The task is to determine the thickness of a film with (0001) faces that brings the density of states near the Fermi level of Ru (hcp) to 1.45 states/eV per atom within 0.02 states/eV per atom. All runs use PBE in GPAW. Runs are available only at the following settings: 4.2, 8.5, 12.7 and 17 Å.

At 8.5 Å, the first result is 1.28 states/eV per atom. With the value too low and no direction yet known, the next setting is 4.2 Å. Result: 1.44 states/eV per atom. This satisfies the tolerance, so no further runs are needed. Total: two runs.